Identification among crystals of space group Pmmm of a crystal with a given Fermi velocity

From a set of 15 crystals of space group Pmmm, a crystal with a Fermi velocity of 2.67 ×10⁵ m/s (tolerance 0.20 ×10⁵ m/s) is sought. The calculations are carried out with vdW-DF-cx in SIESTA, for one candidate at a time. Previous calculations give the following values of the volume per atom for the candidates.

| candidate | volume per atom (Å³) |
|---|---|
| Zn2NiCu | 11.98 |
| InNiCuAg | 14.70 |
| MnNiPdPt | 13.39 |
| InCuAgRh | 15.49 |
| CoNiPdPt | 12.90 |
| NiPtMo2 | 13.99 |
| Fe2NiPt | 12.30 |
| InCuAgPt | 15.99 |
| TaNbW2 | 16.62 |
| FeCoPdRh | 12.81 |
| Co2NiPt | 11.85 |
| MnFeCoPd | 12.84 |
| FeCoCuPd | 12.18 |
| NiPdPtRu | 13.53 |
| InCuAgRu | 15.54 |

Previous results for crystals of space group Pmmm suggest that the Fermi velocity is mostly higher when the volume per atom is larger, and the candidates are chosen accordingly.

The initial calculation, for InCuAgPt, returns 7.95 ×10⁵ m/s. With the value too high, Co2NiPt is chosen next for its smaller volume per atom of 11.85 Å³. The calculation returns 2.78 ×10⁵ m/s. The deviation from the target is within the tolerance, which identifies this crystal as the one sought.